At what pressure does the minimum direct gap of SrSnO3 (Imma) reach 1.937 eV, within 0.030 eV? Calculations with WC in SIESTA 5.4.2 answer this. Each run must use one of the listed settings. These are 0, 2.5, 5, 7.5 and 10 GPa.

The first run, at 7.5 GPa, gives 2.044 eV. Too high, then. With one run, the direction is not yet clear. We try 5 GPa next and get 1.919 eV.

That is close enough to 1.937 eV. The search stops after two runs. Exactly 1.937 eV lies at about 5.36 GPa, interpolated between runs.